**The mean nearest-neighbour distance of crystals of three elements and the search for a target value**

Which of 10 crystals of three elements has a mean nearest-neighbour distance of 2.5921 Å, within 0.0400 Å? The mean nearest-neighbour distance is calculated with PBEsol+D3 in GPAW 26.7.0, one candidate at a time.

The mean atomic mass of each candidate is already known:

\begin{tabular}{lrr}
\hline
candidate & structure & mean atomic mass (u) \\
\hline
Al2SeS & R3m & 41 \\
Al6AsP5 & P3m1 & 33 \\
Ga2SbP & P-4m2 & 73 \\
Ga4SeS3 & P3m1 & 57 \\
GaBP2 & Cm & 36 \\
GaB3N4 & P-43m & 20 \\
AlB3N4 & Amm2 & 14 \\
MgCdSe2 & I-42d & 74 \\
KCuP & P6\_3/mmc & 45 \\
Ga3AsP2 & Cm & 58 \\
\hline
\end{tabular}

Within crystals of three elements, mean atomic mass and mean nearest-neighbour distance mostly rise together in earlier results, with a higher mean atomic mass giving a larger mean nearest-neighbour distance. This guides which candidate comes next.

The first calculation, for GaBP2, gives 2.0625 Å. Too low, so the search moves to a higher mean atomic mass. Ga2SbP, at 73 u, gives 2.4569 Å. That is too low, so a crystal with a higher mean atomic mass comes next: MgCdSe2, with 74 u. It gives 2.5560 Å. Its result matches the target of 2.5921 Å within the tolerance, and the search stops after three runs.